Goal: find the biaxial strain in the (001) plane at which CaClF (P4/nmm) has a mean nearest-neighbour distance of 2.508 Å, within 0.001 Å. We use LDA calculations in VASP. The data set covers -1.5, -0.75, 0, +0.75 and +1.5 % and no other settings.

First run: at 0 %, 2.495 Å. The last value was too low. It is known that stretching a crystal usually moves its atoms apart. The next run therefore uses +0.75 %, and the result is 2.503 Å. A linear estimate places the target at about +1.22 %. So the next run is at +1.5 %, which gives 2.508 Å. The result is within the tolerance, so no further run is needed.